The aim is to find, among 8 crystals of space group R3m, one with a minimum optical phonon frequency of 26.5 cm⁻¹ within 3.0 cm⁻¹. Candidates are calculated one after the other with PBEsol in the unnamed code. The table below lists the volume per atom of each candidate from earlier calculations.

```
candidate  volume per atom (Å³)
Cd2SbCl                  32.293
Al8As4P3N                19.991
AlAgSeS                  22.922
Cd2AsCl                  28.780
Cd2PCl                   27.203
InBPN                    13.729
TaMoN                    12.462
GaIn3Sb4                 33.118
```

Among crystals of space group R3m, a larger volume per atom has mostly gone with a lower minimum optical phonon frequency in earlier results, and the search uses this as a guide. A first calculation for Cd2SbCl gives 16.8 cm⁻¹. The value is too low, so we turn to Cd2PCl, whose volume per atom is smaller at 27.203 Å³. Its result is 33.2 cm⁻¹. A linear estimate from the last two results places the target near a volume per atom of 29.282 Å³. The closest remaining candidate is Cd2AsCl, at 28.780 Å³, with 27.7 cm⁻¹. With a result inside the tolerance, this is the crystal sought, found after three runs.